Here we search for an elastic constant C33 of 281.0 GPa, within 7.0 GPa, among 9 crystals of space group R-3m that contain oxygen. Candidates are calculated one at a time with PBE in VASP.

The following table shows the formation energy for all candidates, known from earlier calculations.

| candidate | formation energy (eV/atom) |
|---|---|
| LiSbO2 | -1.2676 |
| InAgO2 | -0.9309 |
| CsLi6BiO6 | -1.6885 |
| Hf2CO | -1.7944 |
| AlCuO2 | -2.0780 |
| LiPO2 | -1.0899 |
| LiAsO2 | -1.2209 |
| NaLi6BiO6 | -1.6866 |
| MgZn4O5 | -1.5779 |

Earlier results for crystals of space group R-3m that contain oxygen show that those with a higher formation energy mostly have a lower elastic constant C33. We use this to guide the choice.

1. First we calculate LiAsO2 and obtain 150.1 GPa.
2. Since we are below the target, we move to a lower formation energy and try MgZn4O5, with a formation energy of -1.5779 eV/atom. This gives 284.5 GPa.

We are within the tolerance now, so the search stops here with this crystal after two runs.